Among 14 films with (10-10) faces that contain sulfur, one with an electron affinity of 4.327 eV is wanted, to within 0.050 eV. The electron affinity is obtained for each candidate in turn with PBEsol, using GPAW.

Earlier calculations provide the mean nearest-neighbour distance of every candidate, as listed in the following table.

```
candidate         crystal structure                     film  mean nearest-neighbour distance (Å)
Zn2TeS(10-10)                     –    7 Å, S at the surface                               2.3586
CdS(10-10)                 wurtzite                    7.1 Å                               2.4455
Pb6SeS5(10-10)                P-3m1                    3.6 Å                               2.6290
Zn3TeS2(10-10)                    –  10 Å, Te at the surface                               2.3381
LiGaS2(10-10)                 P-3m1                   12.2 Å                               2.4532
BeS(10-10)                 wurtzite                   17.7 Å                               2.0684
Pb3SeS2(10-10)                P-3m1                    7.3 Å                               2.7296
Al6SeC3S2(10-10)               P31m                   10.4 Å                               2.0158
NaS(10-10)                    P-62m                    4.4 Å                               2.4186
Sn2PbSe2S(10-10)              P-3m1                   14.5 Å                               2.7827
Zn3SeS2(10-10)                    –  10 Å, Se at the surface                               2.3093
HgS(10-10)                   P3_221                   11.9 Å                               2.3600
Zn3S2O(10-10)                     –   10 Å, O at the surface                               2.1096
ZnS(10-10)                        –   10 Å, S at the surface                               2.2648
```

Among films with (10-10) faces that contain sulfur, a larger mean nearest-neighbour distance has mostly gone with a larger electron affinity in earlier results, and the choice of candidates is guided by this.

The search starts with ZnS(10-10), which gives 3.697 eV.

The result is below the target, which points to a crystal with a larger mean nearest-neighbour distance. CdS(10-10), whose mean nearest-neighbour distance is 2.4455 Å, gives 4.348 eV.

The search therefore ends here, after two runs, with this crystal as the answer.